Using PBEsol in VASP 6.6.1, we calculate the formation energy of 12 crystals of space group Imm2 one after another until one reaches −0.992 eV/atom within 0.080 eV/atom.

Earlier calculations report the volume per atom of all candidates, and the table below summarises these values.

```
candidate,volume per atom (Å³)
NbVAsP,15.1
ZrHf2Ti2N5,10.7
SrAl2In2,24.9
AlIn2Sb2As,30.4
Si2GeSnO8,9.3
Al5SbAs2P2,23.0
TaCrN2,9.4
Mn2PbTe2Se,32.5
Al5As2P3,21.4
Al3PN2,13.1
SiSnC2O8,11.5
SrTi2PbO6,12.1
```

For crystals of space group Imm2, earlier results link a larger volume per atom to a higher formation energy in most cases, which directs the search.

A first calculation for ZrHf2Ti2N5 gives −1.935 eV/atom. The value falls short of the target, and we choose Al5As2P3, whose volume per atom is larger at 21.4 Å³. It gives −0.514 eV/atom. The straight line through the last two results meets the target at a volume per atom of about 17.8 Å³, so NbVAsP, with 15.1 Å³, comes next. It gives −0.817 eV/atom. The last two results place the target at a volume per atom of about 11.5 Å³ on a straight line. Nearest among the remaining crystals is SiSnC2O8 (11.5 Å³), which gave −1.609 eV/atom. A linear estimate from the last two points suggests a volume per atom near 14.3 Å³. The closest remaining candidate is Al3PN2, at 13.1 Å³, giving −1.014 eV/atom. This crystal therefore matches the target of −0.992 eV/atom, and the search stops after five runs.